### Screening sheets that contain chlorine for a wanted electron affinity

We look among 10 sheets that contain chlorine for an electron affinity of 4.427 eV within 0.100 eV, calculating one candidate after another with LDA in GPAW. The geometries come from an earlier relaxation with rev-vdW-DF2. Known band gaps of the candidates, from earlier calculations:

\begin{tabular}{lrr}
\hline
candidate & form & band gap (eV) \\
\hline
NiCl2 & 4 layers & 0.61 \\
GeSnPCl & single layer & 1.15 \\
PbCl2 & turned 180°, Cl over Cl & 2.81 \\
MgCl2 & 4 layers & 5.29 \\
CoIrCl6 & 2 layers & 0.82 \\
PbHClO & single layer & 3.21 \\
Ag2ReCl6 & 2 layers & 0.39 \\
MnCl2 & 2 layers & 1.21 \\
MnGeCl6 & 2 layers & 0.52 \\
CrCl3 & 2 layers & 1.46 \\
\hline
\end{tabular}

The choice is guided by earlier results for sheets that contain chlorine: a larger band gap mostly means a smaller electron affinity.

The first run, for CrCl3, gives 5.163 eV.

Too high, hence PbCl2, with band gap 2.81 eV, which is larger. It gives 4.403 eV.

The answer is PbCl2, at 4.403 eV, found in two runs.